### Finding the pressure that gives LiAgH2O2 (Pm) a target volume per atom

Which pressure brings the volume per atom of LiAgH2O2 (Pm) to 9.263 Å³, within 0.100 Å³? The answer is sought with PBEsol in VASP. Calculations are available only at the following settings: 0, 4, 8, 12 and 16 GPa.

The search begins at 0 GPa, with a result of 10.164 Å³. So far the result is too high. It is known that pressure lowers the volume per atom. The search therefore continues with 4 GPa and obtains 9.230 Å³. Here the result meets the tolerance, and the search ends.